Ionisation energy among films that contain zinc

Among 10 films that contain zinc, one is sought whose ionisation energy equals 4.0 eV to within 0.1 eV. Candidates are calculated in turn with PBE, using CP2K 2026.2. All structures used here were first relaxed with PBEsol.

For each of the candidates, the band gap is already known from previous calculations and is shown below.

| candidate | crystal structure | film | band gap (eV) |
|---|---|---|---|
| Zn3CdHgS5(11-20) | R3m | 7.8 Å | 1.812 |
| Zn5Te3Se2(11-20) | R3m | 6.3 Å | 1.675 |
| ZnSnO3(001) | – | 12 Å, O at the surface | 1.584 |
| MgZnCdO3(010) | Cm | 5.0 Å | 1.492 |
| ZnGeAs2(11-20) | R3m | 8.0 Å | 0.241 |
| Mg3ZnO4(11-20) | R-3m | 6.0 Å | 1.454 |
| MgZnO2(10-10) | R-3m | 4.3 Å | 0.852 |
| ZnCl2(100) | Pna2_1 | 12.8 Å | 3.212 |
| ZnSiN2(100) | Pna2_1 | 7.9 Å | 2.207 |
| ZnCdO2(11-20) | R3m | 6.7 Å | 0.933 |

The choice follows a trend seen in earlier results for films that contain zinc, in which a larger band gap mostly goes with a higher ionisation energy.

The first candidate is ZnSiN2(100), for which the ionisation energy comes out as 5.7 eV. The value lies above the target. The search therefore turns to MgZnO2(10-10), whose band gap of 0.852 eV is smaller, and obtains 4.0 eV. Its value lies within the tolerance, and this crystal is accordingly the one that was sought. The search required two runs.